At what biaxial strain in the (010) plane does the mean nearest-neighbour distance of TaNbIn2O8 (P2) reach 1.9569 Å, to within 0.0010 Å? Calculations with PET-MAD-S 1.6 in UPET answer the question. Only certain settings are open to the calculations here, namely -2.4, -1.2, 0, +1.2 and +2.4 %.

The opening run is made at -1.2 % and returns 1.9510 Å.

Because stretching a crystal usually moves its atoms apart, a value that is too low points towards 0 %. Running that setting yields 1.9568 Å.

The result is within the tolerance, so the search finishes after two runs.